The aim is to find the biaxial strain in the (001) plane at which Au2PbSbP (Amm2) has a volume per atom of 26.51 Å³ to within 0.05 Å³, using SevenNet-l3i5 in SevenNet. Only 0, +1.5, +3 and +4.5 % can be used as settings for the runs.

A first calculation at +1.5 % yields 26.79 Å³.

At this stage the value is too high. Given that stretching a crystal usually gives it more volume, the next setting is 0 %, at 26.49 Å³. That meets the tolerance, and the search finishes after two runs.